We look for the biaxial strain in the (0001) plane that brings the volume per atom of Ti3Pt3Si2Ge (P-62m) to 14.837 Å³, allowing a deviation of 0.020 Å³. Each run uses PBEsol in GPAW. We are restricted to runs at -1, 0, +1 and +2 %.

At 0 %, the first calculation gives 14.975 Å³. The value so far is too high. Since stretching a crystal usually gives it more volume, the next setting to try is -1 %, which gives 14.826 Å³. That result is close enough to 14.837 Å³, and the search stops after two runs. Interpolated between the runs, the value would equal 14.837 Å³ at about -0.93 %.